Determination of the biaxial strain in the (001) plane at which SrHfAl2O6 (Imm2) attains a target mean nearest-neighbour distance

The aim is to find the biaxial strain in the (001) plane at which the mean nearest-neighbour distance of SrHfAl2O6 (Imm2) equals 1.977 Å to within 0.001 Å. Calculations were performed with MACE-MPA-0 in MACE. Within this data set, the setting takes the values -1.6, -0.8, 0, +0.8 and +1.6 % only.

The initial calculation at 0 % yields 1.970 Å. The value obtained so far is too low, and stretching a crystal usually moves its atoms apart. The search therefore moved to +0.8 %, where the result is 1.973 Å. The last two results, connected by a straight line, meet the target at about +1.87 %. At +1.6 %, the closest available setting, the result is 1.977 Å. The deviation from the target of 1.977 Å is within the tolerance, and the search ends after three runs.